# Selection of crystals that contain antimony by density of states near the Fermi level

Which of 13 crystals that contain antimony has a density of states near the Fermi level of 0.552 states/eV per atom, to within 0.020 states/eV per atom? To answer this, the density of states near the Fermi level is calculated for individual candidates in turn, using LDA (VWN) in FLEUR. The calculations were performed on structures that had been relaxed beforehand with PBE. Each candidate is listed below together with its known mean atomic mass.

| candidate | structure | mean atomic mass (u) |
|---|---|---|
| GdScSb4 | Amm2 | 114.87 |
| PtSb | NiAs type | 158.42 |
| NiSb | NiAs type | 90.23 |
| AlNi2Sb | P4mm | 66.53 |
| GaSb | P4/mmm | 95.74 |
| HgSbSe2 | R-3m | 120.07 |
| PdSb | NiAs type | 114.09 |
| YbScSb4 | Amm2 | 117.51 |
| Al2SbAs | P-4m2 | 62.66 |
| InAlSb2 | Cm | 96.33 |
| InBSb2 | R3m | 92.29 |
| GaBSb2 | R3m | 81.01 |
| AlSbP2 | P-4m2 | 52.67 |

Earlier results for crystals that contain antimony show that those with a higher mean atomic mass mostly have a higher density of states near the Fermi level. This guides the choice of the next candidate.

Starting with AlNi2Sb, the calculation yields a density of states near the Fermi level of 0.419 states/eV per atom. Since the result falls short of the target, the next candidate should have a higher mean atomic mass. This is NiSb (90.23 u), which gives 0.551 states/eV per atom. This is the crystal that was sought, and the search ends.